We search among 10 films that contain potassium for one with an ionisation energy of 6.5 eV. A difference of 0.1 eV is allowed. Each candidate is calculated in turn with r2SCAN in VASP. The structures used here come from an earlier relaxation with PBEsol.

For each candidate, earlier calculations provide the band gap. The following table collects them.

| candidate | crystal structure | film | band gap (eV) |
|---|---|---|---|
| KScO2(11-20) | R-3m | 9.6 Å | 3.2 |
| KCl(001) | rock salt | 12.5 Å | 5.8 |
| K3Se2Cl3O7(010) | – | 8 Å, Se at the surface | 2.7 |
| Cs2RbKS6(010) | Cm | 15.3 Å | 1.7 |
| KGdS2(11-20) | R-3m | 6.1 Å | 1.9 |
| KBiS2(11-20) | – | 10 Å, K at the surface | 1.5 |
| K3AuGe4(100) | Pmmn | 16.4 Å | 0.4 |
| CsKZn2P2(11-20) | – | 8 Å, Cs at the surface | 1.6 |
| K2PdO2(010) | Immm | 7.9 Å | 0.3 |
| KLaTiO4(100) | P4/nmm | 3.8 Å | 3.9 |

Earlier results for films that contain potassium show a pattern. Those with a larger band gap mostly have a higher ionisation energy. We use this to choose the next candidate.

The first candidate is KLaTiO4(100). Its ionisation energy comes out as 5.5 eV. This lies below the target. So we move to a larger band gap. KCl(001) has 5.8 eV and gives 6.5 eV. It is within the tolerance, so the search ends with this crystal.